Target: a density of 6.34 g/cm³ for Cd2Hg2Te3S (Pm), tolerance 0.01 g/cm³. Variable: biaxial strain in the (100) plane. Calculations: PW91 in SIESTA. The set of permitted settings is -2.4, -1.2, 0, +1.2 and +2.4 %. Runs outside this set are not possible.

The first run, at 0 %, gives 6.38 g/cm³. Value so far: too high. Known behaviour: stretching a crystal usually lowers its density. Next setting: +1.2 %, result 6.34 g/cm³. This meets the target. Final setting: +1.2 %. Final value: 6.34 g/cm³. Runs used: two runs.